On the pressure required for a given lattice parameter a of La2ScAlO6 (P4/mmm)

At which pressure does the lattice parameter a of La2ScAlO6 (P4/mmm) come to 3.917 Å, within 0.002 Å? Calculations with PBEsol, carried out in Quantum ESPRESSO 7.5, are used to answer this. The settings for which runs can be made are limited to 0, 1.5, 3 and 4.5 GPa. Values between or beyond these cannot be calculated.

The first run, at 0 GPa, gives 3.927 Å. The current value is too high. It is known that pressure usually shortens the lattice parameters, so the search continues with 3 GPa, which yields 3.907 Å.

Taking the last two runs and assuming a straight line, the target is expected near 1.5 GPa. The nearest possible setting is 1.5 GPa, and it gives 3.917 Å. The target is thus met within the tolerance, and the search concludes after three runs.